### Thickness of a film with (10-11) faces required for a specified ionisation energy in LiNbO3 (R-3)

Target: an ionisation energy of 7.316 eV for LiNbO3 (R-3), tolerance 0.020 eV. Variable: thickness of a film with (10-11) faces. Calculations: PBE in Quantum ESPRESSO. The accessible settings are limited to 4.3, 8.7, 13 and 17.3 Å.

A first calculation at 13 Å returns 7.408 eV. With the value too high and no direction yet known, the next setting is 17.3 Å. Result: 7.414 eV. The last step went in the wrong direction. The next run is at 4.3 Å, on the other side. It gives 7.103 eV. Results at 4.3 Å and 13 Å bracket the target. The next run is at 8.7 Å, which lies between them, and gives 7.328 eV. This is within tolerance of the target, and the search ends.